**Target density for Ba3SrSi8 (Cmmm): search over biaxial strain in the (001) plane**

We search for the biaxial strain in the (001) plane that brings the density of Ba3SrSi8 (Cmmm) to 4.10 g/cm³, allowing 0.01 g/cm³, using PET-OMAD-S in UPET 0.3.1. The setting can take the values -1.6, -0.8, 0, +0.8 and +1.6 %, and runs at intermediate settings are not possible.

The search begins at -1.6 %, which gives 4.22 g/cm³. The current result is too high, and stretching a crystal usually lowers its density. The search accordingly continues with -0.8 % and obtains 4.20 g/cm³. The last step went the right way but not far enough, so we continue to 0 %. It gives 4.18 g/cm³. The change was in the right direction but too small. The next run, at +0.8 %, yields 4.14 g/cm³. A linear estimate from the last two runs puts the target near +1.60 %. We run at +1.6 %, the closest available setting, and obtain 4.10 g/cm³. That meets the target of 4.10 g/cm³ within the tolerance. The search ends after five runs.

All runs so far are collected below in the order they were carried out.

```
strain (%)  density (g/cm³)
-1.6                   4.22
-0.8                   4.20
0                      4.18
0.8                    4.14
1.6                    4.10
```